Using PBEsol in GPAW, we calculate the band gap of 9 crystals of space group Imm2 that contain oxygen one at a time until one comes to 2.31 eV, within 0.10 eV. For each candidate the mean atomic mass is known in advance, as shown in the following table.

```
candidate     mean atomic mass (u)
Hf3SiO4                         78
TiNbIr2O8                       54
Hf2TiSiO8                       47
SrCaRu2O6                       43
Zr2SiSnO8                       38
LaYAl2O6                        38
KLaRu2O6                        48
MgZn2CdGe2O8                    39
Mg2SnH2O5                       25
```

We choose with a rule drawn from earlier results for crystals of space group Imm2 that contain oxygen: a higher mean atomic mass mostly means a smaller band gap.

The search begins with TiNbIr2O8, which gives 0.00 eV. Since this falls short, we choose a candidate with a lower mean atomic mass, namely Mg2SnH2O5 (25 u). Its result is 2.34 eV. So this crystal is the answer, matching 2.31 eV closely enough.